### Biaxial strain in the (001) plane as a control on the strain normal to the plane of Zn2SO4 (P2/c)

For Zn2SO4 (P2/c), the question is which biaxial strain in the (001) plane yields a strain normal to the plane of 0.76 % within 0.10 %. Calculations with PBE+D3(BJ), carried out in VASP, provide the answer. No settings other than -1.5, -0.75, +0.75 and +1.5 % were considered in the runs.

The search opens with a run at +0.75 %, which gives -0.71 %. The current value is too low, and the physics offers a clear guide here: a crystal that is stretched in a plane usually gets thinner across it. Following this, the search turns to -0.75 %, where the value is 0.79 %. This meets the target of 0.76 % within the tolerance, which concludes the search after two runs. To reach exactly 0.76 %, an interpolation between the runs suggests a setting of about -0.720 %.